## Which biaxial strain in the (0001) plane brings the volume per atom of TaNbN2 (P-6m2) to a set value?

At which biaxial strain in the (0001) plane does the volume per atom of TaNbN2 (P-6m2) reach 11.212 Å³, within 0.040 Å³? You answer this with PBE calculations in CP2K 2026.2. For this task, you pick your runs from -1.5, 0, +1.5 and +3 % and from nothing else.

Run one uses +1.5 % and returns 10.965 Å³. So far the result is too low. We know that stretching a crystal usually gives it more volume. This tells us which side to search, and the next run uses +3 %, which gives 11.207 Å³. This lies within the tolerance, so the search stops.